The goal here is to find, among 9 single layers that contain sulfur, one with an effective hole mass of 0.607 mₑ, within 0.008 mₑ. Candidates were calculated one after another with LDA in PySCF. The crystal structures were relaxed beforehand with PBE+D3(BJ), a different method from the one used for the values here. Previous calculations already provide the minimum direct gap for all candidates. They are collected in the table.

```
candidate	minimum direct gap (eV)
PtSnS4	1.77
Sb2TeSeS	1.04
MoS2	1.81
SnS2	1.75
HfS3	1.07
Sn3Se4S2	1.20
WSeS	1.89
Bi2S3	1.40
WS2	1.99
```

The choice is guided by earlier results for single layers that contain sulfur. In these, crystals with a larger minimum direct gap mostly have a smaller effective hole mass.

1. First in line is PtSnS4. Its effective hole mass is 0.473 mₑ.
2. The result lies below the target. We therefore moved to a smaller minimum direct gap and tried Sn3Se4S2 (1.20 eV), which gives 0.658 mₑ.
3. A straight line through the last two results puts the target at a minimum direct gap of about 1.36 eV. Of the crystals left, Bi2S3 comes nearest (1.40 eV), and it gives 0.610 mₑ.

Bi2S3 meets the target with 0.610 mₑ, after three runs.